For NbSi2C3 (P3m1), the volume per atom depends on pressure. The aim is a value of 11.43 Å³, within 0.02 Å³. The calculations are done with r2SCAN in VASP. The settings at which a calculation may be performed are restricted to 0, 3, 6 and 9 GPa.

Start at 0 GPa. The result is 11.58 Å³. So far the result was too high. It is known that pressure lowers the volume per atom. That pointed to 3 GPa as the next setting. The run gave 11.42 Å³. The search ends at 3 GPa. The value there is 11.42 Å³, which meets the target. For exactly 11.43 Å³, interpolation between the runs gives about 2.81 GPa.